**Dependence of the density of Pt4Si3Ge (Pm) on share of Pt replaced by Pd**

The question addressed was at what share of Pt replaced by Pd the density of Pt4Si3Ge (Pm) would be 11.317 g/cm³, with a tolerance of 0.200 g/cm³. It was answered by a series of PET-OMat-S calculations in UPET. The calculations were restricted to 0, 25, 50, 75 and 100 %, and no other settings were available.

The initial setting was 50 %, for which 10.107 g/cm³ was obtained. This was lower than the target. A single result did not show in which direction to move, so the calculation was repeated at 25 %, which gave 11.256 g/cm³. The value was within the tolerance, so the search concluded after two runs.